The question here is which pressure gives Ca2TiSnO6 (P4/mmm) a density of 4.775 g/cm³, within 0.010 g/cm³. We calculate the density with r2SCAN, using VASP. We can only run the calculations at 0, 3, 6, 9 and 12 GPa.

At 0 GPa, our first run yields 4.635 g/cm³. So far the result is too low. We know that pressure raises the density. This points to 6 GPa, which yields 4.779 g/cm³. This meets the target of 4.775 g/cm³ within the tolerance, and the search finishes after two runs.